## Finding the biaxial strain in the (11-20) plane that gives Li7NbO6 (R3) a chosen minimum direct gap

We want the biaxial strain in the (11-20) plane at which Li7NbO6 (R3) has a minimum direct gap of 4.499 eV. A deviation of up to 0.006 eV is acceptable. The calculations use r2SCAN in VASP. Only the settings -1, 0, +1 and +2 % are open to us.

First run: at +2 %, the result is 4.391 eV. The first run used an extreme setting. Its value is too low. Only settings on one side remain. The next run uses +1 %. It gives 4.453 eV. By a linear estimate, the target lies at about +0.3 %. The nearest setting available is 0 %, which yields 4.500 eV. This falls within the tolerance. No further runs are needed.